### Matching a required Young's modulus among crystals of space group P6_3mc

The search covers 11 crystals of space group P6_3mc for a Young's modulus of 83.04 GPa ± 4.00 GPa. Each candidate is calculated separately with PBE in VASP.

The formation energy of each candidate is known from earlier calculations and is listed below.

```
candidate  formation energy (eV/atom)
MgBeSe2                        −0.923
MgZnSe2                        −0.966
SiGe                            0.040
SiC                            −0.272
BaIn2SbP                       −0.505
MgCd2Se3                       −0.829
MgHgTe2                        −0.507
CaIn2SbP                       −0.477
ZnS                            −0.803
SrIn2SbP                       −0.505
Ga2InAs3                       −0.276
```

For crystals of space group P6_3mc, earlier results link a higher formation energy to a higher Young's modulus in most cases. This trend guides which candidate comes next.

Starting with SiC, the calculated Young's modulus is 432.31 GPa. The result is above target. Next is MgZnSe2, with a lower formation energy of −0.966 eV/atom, giving 52.44 GPa. From a straight line through the last two points, the target lies at a formation energy of roughly −0.910 eV/atom. MgBeSe2, with −0.923 eV/atom, comes closest and gives 64.48 GPa. The value is too low. MgCd2Se3, whose formation energy is higher at −0.829 eV/atom, gives 40.34 GPa. MgCd2Se3 does not follow the rule of thumb. Its result moved away from the target, so formation energy alone does not decide. To raise the value, ZnS (formation energy −0.803 eV/atom, so higher) is tried: 85.11 GPa. The result lies within the tolerance, so the search stops at this crystal.